Screening of crystals that contain strontium by Young's modulus

Which of 12 crystals that contain strontium has a Young's modulus of 201.93 GPa, within 8.00 GPa? The Young's modulus is calculated for one candidate at a time, with MACE-MPA-0 in MACE.

The following table lists the candidates together with their volume per atom, taken from earlier calculations.

| candidate | structure | volume per atom (Å³) |
|---|---|---|
| Sr2OsGeO6 | Fm-3m | 12.23 |
| SrSn2PbO6 | P4/mmm | 13.89 |
| Ba2SrRu3O9 | P4/mmm | 13.14 |
| BaSr2Ge3O9 | P4/mmm | 11.82 |
| SrSn2Pb | P4/mmm | 30.08 |
| Sr2RuSnO6 | C2/m | 13.27 |
| SrSc2SnO6 | R3 | 13.37 |
| Sr2TiRuO6 | Fm-3m | 12.50 |
| SrTiO3 | R3m | 12.37 |
| BaSrPt10 | P6/mmm | 19.58 |
| Sr6GeSnO2 | Imm2 | 26.64 |
| SrNbAl2O6 | P4/mmm | 10.23 |

The choice was guided by earlier results for crystals that contain strontium, in which the Young's modulus is mostly lower where the volume per atom is larger.

The calculation for the first candidate, Sr2RuSnO6, yields 126.09 GPa. With the result too low, SrNbAl2O6 is taken next, as its volume per atom of 10.23 Å³ is smaller. It gives 304.11 GPa. A straight line through the last two results puts the target at a volume per atom of about 11.97 Å³. Of the remaining candidates, BaSr2Ge3O9 comes closest (11.82 Å³), and it gives 273.27 GPa. With the result too high, Ba2SrRu3O9 is taken next, as its volume per atom of 13.14 Å³ is larger. It gives 159.16 GPa. The straight line through the two latest results indicates a volume per atom of about 12.65 Å³. Among those left, Sr2TiRuO6, at 12.50 Å³, is nearest. It yields 180.38 GPa. Since the value is too low, a candidate with a smaller volume per atom is chosen. Sr2OsGeO6 (12.23 Å³) gives 200.54 GPa. The target of 201.93 GPa is matched within the tolerance by this crystal, and the search was closed after six runs.